To find a crystal among 11 films with (0001) faces whose surface energy equals 1.690 J/m² within 0.090 J/m², we calculated the surface energy candidate by candidate using LDA in CP2K 2026.2.

The candidates and their mean nearest-neighbour distance, taken from earlier calculations, are summarised in the following table.

\begin{tabular}{lrrr}
\hline
candidate & crystal structure & film & mean nearest-neighbour distance (Å) \\
\hline
Sb(0001) & R-3m & 7.4 Å & 2.902 \\
Al(0001) & P6\_3/mmc & 16.5 Å & 2.790 \\
Y2O3(0001) & R-3c & 7.5 Å & 2.126 \\
In(0001) & P6\_3/mmc & 13.6 Å & 3.250 \\
Te(0001) & P3\_121 & 5.9 Å & 3.042 \\
Zr(0001) & hcp & 10.2 Å & 3.009 \\
AlCoO3(0001) & R-3 & 8.6 Å & 1.797 \\
La2O3(0001) & P-3m1 & 6.0 Å & 2.399 \\
Ga2O3(0001) & R-3c & 9.0 Å & 1.871 \\
Ge3N4(0001) & P6\_3/m & 4.6 Å & 1.756 \\
B6P(0001) & R-3m & 7.9 Å & 1.712 \\
\hline
\end{tabular}

Since earlier results for films with (0001) faces show that a lower surface energy is mostly found where the mean nearest-neighbour distance is larger, the search was directed accordingly. The first candidate, Sb(0001), gives a surface energy of 0.322 J/m². This is below the target, so we turned to a crystal with a smaller mean nearest-neighbour distance, namely Y2O3(0001) (2.126 Å), which gives 1.738 J/m². This candidate is accordingly the crystal in question, which brought the search to an end.